The minimum direct gap should be 1.45 eV, within 0.08 eV. Candidates: 9 crystals of space group R3m that contain phosphorus, calculated in turn with HSEsol in VASP. Before the calculations, each structure was relaxed using PBE.

Already available for all candidates is the mean atomic mass:

| candidate | mean atomic mass (u) |
|---|---|
| Al2AsP | 39.96 |
| AlSb4P5 | 66.89 |
| Al5AsP4 | 33.37 |
| Ga2AsP | 61.34 |
| Al5As4P | 46.56 |
| Al4SbAs2P | 51.31 |
| Al2SbP | 51.67 |
| B2PN | 16.65 |
| Al4AsP3 | 34.47 |

In earlier results for crystals of space group R3m that contain phosphorus, mean atomic mass and minimum direct gap mostly move in opposite directions: a higher mean atomic mass goes with a smaller minimum direct gap. The next candidate is chosen on that basis.

The first candidate is Al2AsP. Its minimum direct gap comes out as 2.86 eV. The result is too high. Moving to a higher mean atomic mass, AlSb4P5 at 66.89 u gives 1.04 eV. A linear estimate puts the target at a mean atomic mass of about 60.82 u. Ga2AsP comes nearest with 61.34 u and yields 1.54 eV. After three runs, no crystal was found. The search rule and the results point to a mean atomic mass from 61.34 u to 66.89 u. No remaining candidate lies in that window. Closest so far: Ga2AsP, with 1.54 eV.